The target is an in-plane stress of -1.87 GPa for GaInSeS (P-6m2), within 0.20 GPa. The setting to vary is biaxial strain in the (0001) plane. Each run uses r2SCAN+D4 in the unnamed code. The settings at which a calculation may be performed are restricted to -1.5, -0.75, +0.75 and +1.5 %.

Start at +1.5 %. The result is 1.53 GPa.

So far the result was too high. It is known that more stretching needs more tensile stress. That pointed to +0.75 % as the next setting. The run gave 0.79 GPa.

Draw a straight line through the last two results. It meets the target near -1.95 %. The closest setting is -1.5 %, which gives -1.73 GPa.

This is within the tolerance. The search ends here.